The aim is the share of S replaced by Se at which the mean nearest-neighbour distance of Zn2CdHgS4 (Pm) comes to 2.433 Å, within 0.006 Å. The runs use LDA in CP2K. Only the settings 0, 25, 50, 75 and 100 % can be computed.

At 50 %, the first run yields 2.398 Å. Below the target, and with one run the way to go is unclear. The run at 25 % gives 2.382 Å. The direction was wrong. At 75 %, on the other side, the value is 2.436 Å. That result meets the target of 2.433 Å within the tolerance. The search stops after three runs. An interpolation between runs puts the setting for exactly 2.433 Å near 73.0 %.

The runs, in the order performed, are as follows.

\begin{tabular}{lr}
\hline
share replaced (\%) & mean nearest-neighbour distance (Å) \\
\hline
50 & 2.398 \\
25 & 2.382 \\
75 & 2.436 \\
\hline
\end{tabular}